## Looking through crystals of space group R3m for the right volume per atom

Here is the search for a volume per atom of 26.71 Å³, within 0.70 Å³, among 12 crystals of space group R3m. Each candidate was calculated in turn with r2SCAN in the unnamed code. For guidance I had the mean atomic mass of all candidates already, as in this table.

```
candidate   mean atomic mass (u)
Al3Ga2As5                     60
GaBP2                         36
MnCd4Te4Se                   109
Ga2In3As5                     86
Ge11Sn3                       83
Al4P3N                        27
HfTa2Nb2N5                    80
Si3GeO8                       24
Zn5Cd2Se7                     79
GaInAs2                       84
TiTa2Nb2N5                    67
MnInAsSe                      81
```

To choose, I relied on what earlier results show for crystals of space group R3m: where the mean atomic mass is higher, the volume per atom is mostly larger too.

Starting with TiTa2Nb2N5, I got a volume per atom of 10.46 Å³.

To bring the value up, I chose Ga2In3As5, with a higher mean atomic mass of 86 u, and it gave 26.20 Å³.

That puts it within the tolerance, so I stopped the search with this crystal.